This section finds the biaxial strain in the (001) plane at which BeFeNi2 (P4/mmm) has a volume per atom of 10.21 Å³, within 0.01 Å³. The runs use PBE in VASP. The available runs are limited to 0, +0.75, +1.5 and +2.25 %.

The first setting is 0 %. It gives 10.08 Å³.

The next run uses +1.5 % and gives 10.21 Å³. This choice follows from the last result, which was too low, and from the fact that stretching a crystal usually gives it more volume.

That is within the tolerance, so no further run is needed.